Task: among 9 crystals of space group P3m1 that contain phosphorus, find one with a maximum zone-centre phonon frequency without LO shift of 423 cm⁻¹ ± 30 cm⁻¹. Each candidate is calculated separately with PBEsol in VASP 6.6.1. For every candidate, the bulk modulus is already available from previous calculations and is listed below.

| candidate | bulk modulus (GPa) |
|---|---|
| In2PN | 86.2 |
| Ga2PN | 111.4 |
| Al2SbP | 65.5 |
| CaMg2BiP | 47.2 |
| Al3AsP2 | 81.7 |
| B3AsPN | 180.6 |
| Al2PN | 117.0 |
| InBPN | 136.1 |
| In4Sb2AsP | 49.4 |

Earlier results for crystals of space group P3m1 that contain phosphorus show that those with a higher bulk modulus mostly have a higher maximum zone-centre phonon frequency without LO shift. This guides the choice of candidates.

We start with InBPN and obtain 928 cm⁻¹.

Too high, so next comes a crystal with a lower bulk modulus: CaMg2BiP, at 47.2 GPa. It gives 292 cm⁻¹.

A straight line through the last two results puts the target at a bulk modulus of about 65.5 GPa. Nearest among the rest is Al2SbP (65.5 GPa), which gives 411 cm⁻¹.

That is the crystal sought. Search complete after three runs.